Search across 11 crystals that contain zinc. Target band gap: 2.109 eV ± 0.090 eV. Each candidate is run with PBE+D3 in GPAW. The crystal structures used here had been relaxed with PBEsol. Known mean atomic mass for each candidate:

```
candidate      structure  mean atomic mass (u)
ZnCd5As2P2          Cmmm                    84
ZnCdF4              Cmmm                    42
Zn3BiP              Pmm2                    87
MgZnSe2              R3m                    62
MgZn2CdO4           P3m1                    41
Mg2ZnHgO4           P4mm                    47
Mg2ZnAl2Si3N8         Pm                    23
Zn3CdO4             P3m1                    47
Zn3Hg3SeS5          P3m1                    86
Mg2ZnCdO4         P4/mmm                    36
Mg2ZnHgS4           P4mm                    55
```

Guide for the selection: in earlier results for crystals that contain zinc, mean atomic masses and band gaps mostly move in opposite directions. First candidate: ZnCd5As2P2. Band gap: 0.000 eV. The result is below target, so MgZn2CdO4, with a lower mean atomic mass of 41 u, is next. It gives 0.476 eV. This lies below the target. A crystal with a lower mean atomic mass is tried next: Mg2ZnAl2Si3N8, at 23 u. The result is 2.168 eV. That matches the target of 2.109 eV, so this crystal is the answer. Search closed after three runs.